### Which pressure brings the density of ZnCdO2 (P3m1) to a set value?

For ZnCdO2 (P3m1), find the pressure that gives a density of 6.75 g/cm³, to within 0.05 g/cm³. You compute each setting with PBEsol in VASP 6.6.1. For this task, you pick your runs from 0, 5, 10 and 20 GPa and from nothing else.

A first calculation at 5 GPa gives 6.50 g/cm³.

The current value is too low. From physics we know that pressure raises the density, so 10 GPa is the sensible next choice. It yields 6.73 g/cm³. That meets the target within the tolerance. The search ends here, after two runs.